The work function of films with (111) faces and a search for a set value

We look for a crystal among 13 films with (111) faces with a work function of 4.2 eV. A result within 0.1 eV counts. Each candidate is calculated on its own with PBEsol in VASP. The following table gives the mean nearest-neighbour distance of every candidate, taken from earlier calculations.

<table>
<tr><th>candidate</th><th>crystal structure</th><th>film</th><th>mean nearest-neighbour distance (Å)</th></tr>
<tr><td>IrRu2Ge3(111)</td><td>–</td><td>14 Å, Ir at the surface</td><td>2.4795</td></tr>
<tr><td>NiAu3(111)</td><td>Cu3Au type</td><td>9.1 Å</td><td>2.7212</td></tr>
<tr><td>In2Au(111)</td><td>antifluorite</td><td>11.3 Å</td><td>2.8360</td></tr>
<tr><td>HfIr3(111)</td><td>Cu3Au type</td><td>9.1 Å</td><td>2.7148</td></tr>
<tr><td>TiAg3(111)</td><td>Cu3Au type</td><td>4.7 Å</td><td>2.6911</td></tr>
<tr><td>Al2Pt(111)</td><td>antifluorite</td><td>6.8 Å</td><td>2.4931</td></tr>
<tr><td>Ta2Nb7(111)</td><td>–</td><td>8 Å, Ta at the surface</td><td>2.6767</td></tr>
<tr><td>Co(111)</td><td>fcc</td><td>4.0 Å</td><td>2.3585</td></tr>
<tr><td>LaInCd2(111)</td><td>–</td><td>8 Å, Cd at the surface</td><td>3.1607</td></tr>
<tr><td>Ta6Nb(111)</td><td>–</td><td>13 Å, Nb at the surface</td><td>2.7346</td></tr>
<tr><td>Mg6Sc5In9(111)</td><td>–</td><td>13 Å, Mg at the surface</td><td>3.0567</td></tr>
<tr><td>Fe3Ni2Mo3(111)</td><td>–</td><td>8 Å, Mo at the surface</td><td>2.4217</td></tr>
<tr><td>MgAg3(111)</td><td>Cu3Au type</td><td>4.7 Å</td><td>2.8686</td></tr>
</table>

I used a trend from earlier results for films with (111) faces. In these, a larger mean nearest-neighbour distance mostly comes with a smaller work function.

1. First we calculate Ta6Nb(111). It gives 3.7 eV.
2. Since the result is too low, we look for a smaller mean nearest-neighbour distance. Al2Pt(111) has 2.4931 Å. Its result is 4.2 eV.

This is within the tolerance of the target. So this is the crystal we were looking for.